Among crystals that contain tantalum, one with the right maximum zone-centre phonon frequency without LO shift

Among 12 crystals that contain tantalum, we look for one whose maximum zone-centre phonon frequency without LO shift is 733.2 cm⁻¹, give or take 20.0 cm⁻¹, using PET-OMAD-S in UPET to calculate one candidate after another.

Each candidate's volume per atom has been calculated before. The values are as follows.

| candidate | structure | volume per atom (Å³) |
|---|---|---|
| TaWMo2 | P2/m | 15.931 |
| TaNbVC3 | I4mm | 10.383 |
| Ta2NbRu3 | P4/mmm | 15.565 |
| TaAl2SbO8 | P2 | 10.057 |
| TaNb4CN4 | Amm2 | 10.777 |
| TiTa3C4 | P4/mmm | 10.705 |
| HfTaSi | Ima2 | 16.902 |
| HfTa4C5 | C2/m | 11.154 |
| TiTaAl2 | I4/mmm | 15.960 |
| Ta3Nb | P4/mmm | 17.642 |
| TaWO4 | Cmmm | 11.323 |
| TiTaNb2 | Heusler | 17.236 |

A pattern from earlier results for crystals that contain tantalum helps here: those whose volume per atom is larger mostly have a maximum zone-centre phonon frequency without LO shift that is lower.

1. We begin with HfTaSi. Its maximum zone-centre phonon frequency without LO shift comes out as 376.5 cm⁻¹.
2. Since the result is too low, the search turns to TaWO4, whose volume per atom is smaller at 11.323 Å³. Its result is 721.3 cm⁻¹.

The value lies within the tolerance, which makes this crystal the answer to the search.